Target: a mean nearest-neighbour distance of 2.869 Å for BiSbSe3 (single layer), within 0.002 Å. Setting varied: biaxial strain in its plane. Method: PET-MAD-S 1.6 in UPET 0.3.1. Keep in mind that the calculations are available at -2, -1, 0, +1 and +2 % and at no other settings.

Run 1 is at 0 % and yields 2.860 Å. The current value is too low, and stretching a crystal usually moves its atoms apart. This points to +2 % as the next setting. The run gives 2.878 Å. Fitting a straight line to the last two runs gives about +1.0 %. The nearest available setting, +1 %, yields 2.869 Å. That meets the target within the tolerance, which ends the search after three runs.